Out of 13 crystals that contain gadolinium, we want the one with a net spin moment per atom of 0.5 μB, within 0.1 μB. Candidates are calculated in turn with PBEsol, using the unnamed code.

Here is the mean nearest-neighbour distance of each candidate, as found in earlier calculations.

```
candidate   structure  mean nearest-neighbour distance (Å)
GdCo5          P6/mmm                                2.469
Gd2GaAu2As      P-6m2                                2.737
GdFe3            R-3m                                2.526
GdYN2           P-6m2                                2.317
GdY3Ga4O12         Pm                                2.031
GdP         rock salt                                2.826
GdAg        CsCl type                                3.126
Gd3YSc4O12         Pm                                2.113
GdY3Cu2O8        Amm2                                2.095
GdScCuO4         Cmcm                                2.026
GdAl2GaO6          Cm                                1.860
Gd2CuO4        I4/mmm                                2.116
Gd3GaO6            R3                                2.096
```

Earlier results for crystals that contain gadolinium show that those with a larger mean nearest-neighbour distance mostly have a larger net spin moment per atom. We use this to choose the next candidate. The first calculation, for GdY3Ga4O12, gives a net spin moment per atom of 0.3 μB. Too low. We move to a larger mean nearest-neighbour distance and take Gd3GaO6, with 2.096 Å, which gives 2.1 μB. Above the target, so a smaller mean nearest-neighbour distance is next: GdY3Cu2O8 with 2.095 Å. Result: 0.5 μB. So this crystal is the one we were looking for.